For ZrCo2Si2 (I4/mmm), we search for the pressure that brings the heat capacity at 300 K to 20.65 J/(K·mol of atoms), allowing a deviation of 0.05 J/(K·mol of atoms). All runs use PBEsol in VASP. Only the following settings are available for runs: 0, 5, 10, 15 and 20 GPa.

Starting at 0 GPa, we find 21.74 J/(K·mol of atoms).
The result at the extreme setting exceeds the target, which leaves settings on a single side. Of these, 10 GPa is the next to run, and it returns 21.17 J/(K·mol of atoms).
The linear estimate from the last two runs is about 19.1 GPa. The nearest setting we can use is 20 GPa, and it yields 20.68 J/(K·mol of atoms).
We have reached the target of 20.65 J/(K·mol of atoms) within the tolerance, which ends the search.